This search looks for the biaxial strain in the (010) plane at which the minimum direct gap of In2Ge2O7 (C2/m) hits 1.521 eV to within 0.010 eV, using PBE+D3 as implemented in CP2K 2026.2. The crystal structures were relaxed beforehand with PBE, not with the method used for these values. The setup allows runs at 0, +1.2, +2.4 and +3.6 % and at nothing in between.

Our first setting is 0 %. It gives 1.673 eV. Because the first run already used an extreme setting and its value was too high, the search can only move in one direction. We tried +1.2 % next, which gives 1.604 eV. From the last two runs, a straight line predicts the target at roughly +2.6 %. The nearest setting on offer is +2.4 %. It yields 1.525 eV. That is close enough to 1.521 eV to count, so the search ends after three runs.